The search concerns ZrHfSe2S2 (single layer): which share of Se replaced by Te gives a lattice parameter a of 3.7477 Å, within 0.0050 Å? It is carried out with PBE in Quantum ESPRESSO. Calculations are possible at 0, 25, 50, 75 and 100 % and at no other setting.

The first run is made at 0 %. Result: 3.7313 Å.

An extreme setting was used first and produced a result below the target. Only one side of the range is left to search. 25 % gave 3.7566 Å. A target of 3.7477 Å falls between the results of the adjacent settings 0 % and 25 %. Both miss the tolerance. The best available is 25 %, at 3.7566 Å. The target is reached at about 16 % on a straight line between the two results.